**Selecting a crystal with a set density from crystals of space group R3m**

Goal: a density of 3.46 g/cm³, within 0.10 g/cm³, among 14 crystals of space group R3m. One candidate per run, calculated with PBE in VASP.

The mean atomic mass of each candidate is already known:

| candidate | mean atomic mass (u) |
|---|---|
| Zn3Al2O6 | 31 |
| AlGa2In2As5 | 77 |
| Cu3AuSO | 73 |
| CdSnN2 | 65 |
| AlCuS2 | 39 |
| Ga7As6P | 69 |
| SiGe3 | 61 |
| MgCr4S8 | 38 |
| Si4Ge | 37 |
| Zn3HgTe4 | 113 |
| Zn2CuGeO4 | 41 |
| AlGa4Sb3As2 | 82 |
| AlGa3P4 | 45 |
| Cd4HgS5 | 81 |

The choice is guided by earlier results for crystals of space group R3m: a higher mean atomic mass there mostly comes with a higher density.

1. First, SiGe3 is calculated. Its density is 4.47 g/cm³.
2. Too high. A candidate with a lower mean atomic mass is next, AlCuS2 (39 u), which gives 3.37 g/cm³.

This crystal is the match, found after two runs.